Among 8 crystals with the zinc-blende structure, one with a cohesive energy of 3.88 eV/atom, within 0.10 eV/atom, was sought. The cohesive energy was calculated for one candidate at a time with VASP at the RPA@HF level. The geometries used were obtained from a preceding relaxation with AFQMC. The following table lists the candidates together with their known mean atomic mass.

| candidate | mean atomic mass (u) |
|---|---|
| BN | 12 |
| PbTe | 167 |
| BeSe | 44 |
| BeO | 13 |
| GaP | 50 |
| BeTe | 68 |
| BeS | 21 |
| BAs | 43 |

Among crystals with the zinc-blende structure, a higher mean atomic mass has mostly been found together with a lower cohesive energy in earlier results. The choice of the next candidate is guided by this.

PbTe was calculated first, yielding a cohesive energy of 2.49 eV/atom. The value falls short of the target. Accordingly, BeTe, whose mean atomic mass is lower at 68 u, was calculated next and yielded 3.29 eV/atom. A result below the target was obtained, so BeSe was selected, having a lower mean atomic mass of 44 u. The calculation gave 3.90 eV/atom. The target of 3.88 eV/atom is met by BeSe, with 3.90 eV/atom. The search required three runs.